The aim is to find the biaxial strain in the (0001) plane that brings the density of Al6GaN7 (R3m) to 3.662 g/cm³, within 0.020 g/cm³. We answer this with PET-OMAD-S+D3(BJ) in UPET 0.3.1. The available settings are limited to -3, -1.5, 0, +1.5 and +3 %.

A first run at 0 % gives a value of 3.747 g/cm³.

The current value is too high. Since stretching a crystal usually lowers its density, the next run uses +1.5 % and gives 3.661 g/cm³.

This value is within the tolerance, which ends the search.

By interpolation, the value would equal 3.662 g/cm³ at approximately +1.48 %.